At which biaxial strain in the (001) plane does the volume per atom of KTaO3 (cubic perovskite) come to 12.4 Å³, within 0.1 Å³? Calculations with r2SCAN in VASP 6.6.1 give the answer. Keep in mind that runs exist for -2, -1, 0, +1 and +2 % only.

The search begins with a run at +1 %. The result is 13.0 Å³. Given that the value is too high and that stretching a crystal usually gives it more volume, the appropriate next setting is -1 %. It yields 12.6 Å³.

A straight line through the two latest points meets the target at roughly -2.0 %, so the next run is at the nearest available setting, -2 %. It yields 12.3 Å³. This is within the tolerance, so the search stops here.